The maximum atomic spin moment of 11 crystals of three elements is calculated one candidate at a time, with PBE+U in VASP 6.6.1, until one comes within 0.10 μB of 4.43 μB. For each candidate, the volume per atom has been determined in earlier calculations:

```
candidate,volume per atom (Å³)
EuPdPb (Pnma),26.1
TiMn5O8 (C2/m),12.0
MgFe2O4 (spinel),11.1
Li5V6O12 (P-1),9.9
FeRhO3 (Pnma),10.3
MnAl2F9 (Cmcm),13.6
Mn2FeF10 (Pc),13.9
LiEuIr (Pnma),20.6
GdAu2Sn4 (Pnma),25.2
EuPt2C (P6_222),17.1
Gd3Ga2Pt6 (Im-3m),20.0
```

In selecting candidates, use was made of the observation that crystals of three elements with a larger volume per atom mostly have a larger maximum atomic spin moment, according to earlier results.

The first candidate is LiEuIr, with a calculated maximum atomic spin moment of 6.70 μB. The result lies above the target, so TiMn5O8, whose volume per atom is smaller at 12.0 Å³, is calculated next. It yields 4.50 μB. This crystal is therefore the one sought.